The aim is to find, among 11 crystals that contain gallium, one with an effective hole mass of 0.35 mₑ, within 0.07 mₑ. We calculate the effective hole mass for one candidate at a time with rSCAN in VASP 6.6.1. The crystal structures were relaxed with r2SCAN before these calculations. From earlier calculations, the candidates have the following values of band gap:

| candidate | band gap (eV) |
|---|---|
| AlGaIn6Se8 (Amm2) | 0.6 |
| AlGaIn6Te8 (Amm2) | 0.4 |
| AlGaIn6S8 (Amm2) | 1.0 |
| GaPO4 (Pnma) | 4.6 |
| Al2Ga3InN6 (Cm) | 2.3 |
| Al3Ga3Sb5As (P3m1) | 0.4 |
| Al5GaSb2P4 (Cm) | 0.9 |
| ScGaSiGeO7 (P1) | 4.6 |
| Al5GaP4N2 (Cm) | 0.6 |
| Ba3Ga2O6 (I4/mmm) | 1.3 |
| AlGaIn4As6 (Cm) | 0.4 |

The choice is guided by earlier results for crystals that contain gallium, where the effective hole mass is mostly larger when the band gap is larger. We start with AlGaIn4As6, which gives 0.08 mₑ. The result is below the target, so the next candidate should have a larger band gap. Al5GaSb2P4, with 0.9 eV, comes out at 0.32 mₑ. This is the crystal the search was after, found after two runs.